# KLaSn2O6 (I-42m): search over biaxial strain in the (001) plane for a target band gap

Using r2SCAN in VASP 6.6.1, I vary the biaxial strain in the (001) plane until the band gap of KLaSn2O6 (I-42m) is 2.479 eV to within 0.030 eV. I can only run the calculations at -2, -1, 0, +1 and +2 %.

Run 1 at -1 %: 2.570 eV.

The value is above the target. To find out which way to move, I ran 0 %, which gives 2.421 eV. Neither -1 % nor 0 % gets within tolerance of the target, although 2.479 eV lies between their results and they are adjacent settings. I note 0 % as the closest, with 2.421 eV. A straight line through both results crosses 2.479 eV at about -0.4 %.